**Searching crystals that contain arsenic for a target minimum direct gap**

The search covers 14 crystals that contain arsenic, looking for a minimum direct gap of 2.07 eV with a tolerance of 0.06 eV. Each candidate is calculated separately with r2SCAN in VASP. The mean atomic mass of each candidate is already known and listed below.

| candidate | structure | mean atomic mass (u) |
|---|---|---|
| Al3Ga3AsP5 | P3m1 | 43.3 |
| TaAsO4 | P-4m2 | 53.3 |
| Al3Ga3Sb2As4 | Cm | 69.4 |
| B3AsP2 | Imm2 | 28.2 |
| Al8As5P3 | P2 | 42.7 |
| Ag3AsS3 | C2/c | 70.7 |
| Sc2In2As3F3 | C2 | 60.1 |
| Na3AsS4 | I-43m | 34.0 |
| Na3As | P6_3/mmc | 36.0 |
| BaSrCd4As4 | P-3m1 | 97.4 |
| Al4GaSb2As3 | I-4m2 | 64.6 |
| In5AsP4 | Cm | 77.3 |
| Al2Ga3As5 | R3m | 63.8 |
| InCdAsS | R3m | 83.6 |

Within crystals that contain arsenic, those with a higher mean atomic mass have mostly shown a smaller minimum direct gap in earlier results, and the selection follows this rule. The first candidate is TaAsO4, with a minimum direct gap of 1.75 eV. The value is too low, which points to a lower mean atomic mass. The next candidate, Al8As5P3 at 42.7 u, gives 1.80 eV. The next candidate, Na3As, has a lower mean atomic mass of 36.0 u, chosen because the last result was too low. Its result is 0.72 eV. The result for Na3As moved away from the target, against the rule of thumb, so the mean atomic mass is not all that matters. The search continues. With the result below the target, the search moves to a lower mean atomic mass and takes B3AsP2 (28.2 u), which gives 2.05 eV. This is the crystal that matches 2.07 eV, found after four runs.